**Screening films with (010) faces for a specified ionisation energy**

Using PBE0@PBE in GPAW, we calculate the ionisation energy of 11 films with (010) faces one after the other until one reaches 6.55 eV within 0.05 eV. A relaxation with PBEsol precedes these calculations and fixes the crystal structures. The starting point is the band gap of each candidate, which earlier calculations supply as follows.

<table>
<tr><th>candidate</th><th>crystal structure</th><th>film</th><th>band gap (eV)</th></tr>
<tr><td>ZnCdSe2(010)</td><td>Cm</td><td>4.1 Å</td><td>4.023</td></tr>
<tr><td>LaSbO4(010)</td><td>Pbcn</td><td>12.9 Å</td><td>5.172</td></tr>
<tr><td>Ba2LaSbO6(010)</td><td>C2/m</td><td>9.1 Å</td><td>4.314</td></tr>
<tr><td>AlGaB2N4(010)</td><td>Cm</td><td>5.7 Å</td><td>4.474</td></tr>
<tr><td>Ca2ZrSnS6(010)</td><td>P2_1/c</td><td>14.0 Å</td><td>2.469</td></tr>
<tr><td>GaIn2As2P(010)</td><td>Cm</td><td>6.2 Å</td><td>1.703</td></tr>
<tr><td>ZnCd3HgTe5(010)</td><td>Cm</td><td>4.5 Å</td><td>3.279</td></tr>
<tr><td>Zn2Cd2TeSe3(010)</td><td>Cm</td><td>6.3 Å</td><td>3.351</td></tr>
<tr><td>Zn2SeS(010)</td><td>Cm</td><td>5.8 Å</td><td>4.302</td></tr>
<tr><td>SiGe(010)</td><td>Ama2</td><td>22.2 Å, H-capped</td><td>1.894</td></tr>
<tr><td>CaZnF4(010)</td><td>Cmmm</td><td>7.1 Å</td><td>8.104</td></tr>
</table>

Among films with (010) faces, a larger band gap mostly goes with a higher ionisation energy, as earlier results show. The search uses this relation to choose its candidates.

A first calculation, for CaZnF4(010), returns 10.51 eV. This result is too high, so we turn to a crystal with a smaller band gap: ZnCd3HgTe5(010), whose band gap is 3.279 eV. It gives 6.09 eV. The last two results, joined by a straight line, point to a band gap of about 3.781 eV. Of the candidates left, ZnCdSe2(010) (4.023 eV) comes closest, and its calculation returns 6.98 eV. From a linear estimate through the last two points, the target requires a band gap near 3.664 eV. The nearest remaining candidate is Zn2Cd2TeSe3(010), at 3.351 eV, which gives 6.54 eV. With this crystal the search reaches its goal. It takes four runs in all.